For SiGe6Sn5 (P31m), the biaxial strain in the (0001) plane that gives a volume per atom of 26.86 Å³ within 0.07 Å³ is determined with r2SCAN, using the unnamed code. Calculations can be carried out at -1, 0, +1 and +2 % and at no other settings.

At 0 %, a value of 27.32 Å³ is obtained in the first run. Because stretching a crystal usually gives it more volume, and the value so far is too high, the search was moved to -1 %. A value of 26.88 Å³ was found. The result is close enough to 26.86 Å³, so the search is ended. In total, two runs were made.